The aim was to find the share of Ge replaced by Si that brings the Young's modulus of Ni2PdPtGe4 (Pm) to 122.28 GPa, within a tolerance of 2.00 GPa, on the basis of MACE-MPA-0 calculations carried out in MACE 0.3.16. Runs can be carried out only at 0, 25, 50 and 75 %, with no intermediate settings.

The search starts at 25 % with a result of 128.06 GPa. Being too high, this value called for a second run to establish the direction, and at 75 % we find 176.10 GPa. The last step went in the wrong direction, so the next run was made on the other side, at 0 %, giving 121.91 GPa. The value is within the tolerance, which ends the search. Interpolation between the runs places the setting for exactly 122.28 GPa at roughly 1.5 %.